Which of 14 crystals of space group P2/m has a Fermi velocity of 3.1 ×10⁵ m/s within 0.2 ×10⁵ m/s? To answer this, candidates were calculated one after another using PBE as implemented in Quantum ESPRESSO.

Earlier calculations provide the mean nearest-neighbour distance for every candidate. These values are collected in the following table.

| candidate | mean nearest-neighbour distance (Å) |
|---|---|
| CoNi2Pt | 2.5793 |
| MnFeCo2 | 2.4537 |
| TaW3 | 2.7715 |
| Fe2CoNi | 2.4394 |
| NbW3 | 2.7694 |
| CoNiCu2 | 2.4484 |
| RuW3 | 2.7035 |
| Au2PdPt | 2.8600 |
| Mn2CoNi | 2.4356 |
| TiW3 | 2.7208 |
| AlCoCu2 | 2.4752 |
| AlCu2Pt | 2.6054 |
| TaNbW2 | 2.7994 |
| NiPtMo2 | 2.6711 |

The choice of the next candidate draws on earlier results for crystals of space group P2/m, in which a larger mean nearest-neighbour distance was mostly accompanied by a higher Fermi velocity.

Starting with CoNiCu2, the calculated Fermi velocity is 2.6 ×10⁵ m/s.

This is too low, so a crystal with a larger mean nearest-neighbour distance was chosen next: MnFeCo2, with a mean nearest-neighbour distance of 2.4537 Å. It gives 2.8 ×10⁵ m/s.

As the result falls short of the target, we turned to AlCoCu2, whose mean nearest-neighbour distance is larger (2.4752 Å). The calculated value is 3.8 ×10⁵ m/s.

After three runs, the search was stopped without a match. On the basis of the results obtained and the rule used to guide the search, the crystal sought should have a mean nearest-neighbour distance between 2.4537 Å and 2.4752 Å, but none of the untried candidates falls within this range. The closest value found was that of MnFeCo2, at 2.8 ×10⁵ m/s.